We look for the pressure that brings the band gap of Ag3AsSe3 (R3c) to 0.74 eV, with a tolerance of 0.03 eV, using r2SCAN calculations in GPAW. Calculations are possible at 0, 1.5, 3, 4.5 and 6 GPa, but not at any setting in between.

At 0 GPa, the first calculation gives 0.98 eV.

At the extreme setting the value is too high. With no setting further out to try, the search has to continue on the opposite side, and 3 GPa is the next candidate. Its result is 0.76 eV.

The target of 0.74 eV is met within the tolerance, and the search ends here.